The aim was to find, among 9 sheets that contain bromine, a crystal whose ionisation energy equals 6.2 eV to within 0.1 eV. Each candidate was calculated in turn using LDA in GPAW. Prior to these calculations, all structures were relaxed with PBE+D3(BJ).

The table below gives the band gap of every candidate as known from previous calculations.

```
candidate          form  band gap (eV)
MgZnBr4    single layer           3.58
NbInP2Br2  single layer           0.36
AuBr           5 layers           1.39
InBr3      single layer           2.78
LiInI2Br2      2 layers           1.45
Nb3Br8         2 layers           0.23
NbIBrO         2 layers           0.65
YBr3           3 layers           3.50
AgSbBr4    single layer           1.30
```

Among sheets that contain bromine, earlier results show that a larger band gap generally goes with a higher ionisation energy. This trend guided the choice of candidates.

For the first candidate, LiInI2Br2, the calculation gave 6.6 eV. With the result above the target, the search moved to NbIBrO, whose band gap is smaller at 0.65 eV, and obtained 5.4 eV. Linear estimation from the two most recent results points to a band gap of about 1.18 eV. Among the remaining crystals, AgSbBr4, with 1.30 eV, is closest and gave 6.2 eV. As the value lies within the tolerance, this is the crystal sought, found after three runs.